Lattice parameter a of LiO (P6_3/mmc) and the share of O replaced by S required for a given value

Which share of O replaced by S gives LiO (P6_3/mmc) a lattice parameter a of 3.411 Å, to a tolerance of 0.040 Å? Runs with PBE in Quantum ESPRESSO settle the question. The available runs are limited to the settings 0, 25, 50, 75 and 100 %.

The search begins at 50 %, which gives 3.675 Å.

The result lies above the target. To learn which way to go, a second calculation is made at 25 %, giving 3.422 Å.

The result meets the target within the tolerance, and the search stops here, after two runs.